Finding a target minimum direct gap among crystals of space group I-42d

9 crystals of space group I-42d. Looking for a minimum direct gap of 0.335 eV (within 0.040 eV). One calculation per candidate, PBE in GPAW 26.7.0. Geometry came from an earlier relaxation with PBEsol, not with the method used here.

Known mean atomic mass for each candidate:

| candidate | mean atomic mass (u) |
|---|---|
| ZnSiAs2 | 60.83 |
| ZnSiP2 | 38.85 |
| GeSe2 | 76.86 |
| GaAgSe2 | 83.88 |
| BeSnP2 | 47.42 |
| ZnCdTe2 | 108.25 |
| AlCuSe2 | 62.12 |
| MgZnO2 | 30.42 |
| BeSiN2 | 16.28 |

Earlier results on crystals of space group I-42d: as the mean atomic mass rises, the minimum direct gap mostly falls. A higher mean atomic mass usually means a smaller minimum direct gap. This guides which candidate to try.

1. First candidate: ZnSiAs2. Minimum direct gap: 1.173 eV.
2. Too high. Next comes GaAgSe2, whose mean atomic mass is higher at 83.88 u. Its result is 0.340 eV.

The crystal we looked for is found. The search ends.